### Pressure and the volume per atom of GaIn5Sb6 (C2/m)

We seek the pressure that brings the volume per atom of GaIn5Sb6 (C2/m) to 27.7 Å³, within 0.1 Å³, using PBE calculations in VASP. Given: calculations can be carried out at 0, 0.5, 1 and 2 GPa and at no intermediate or further setting.

At 0 GPa, the first run gives 28.3 Å³.
The value so far is too high. Since pressure lowers the volume per atom, the next setting is 1 GPa, on the side this indicates. It gives 27.7 Å³.
The result lies within the tolerance around the target 27.7 Å³. The search stops after two runs.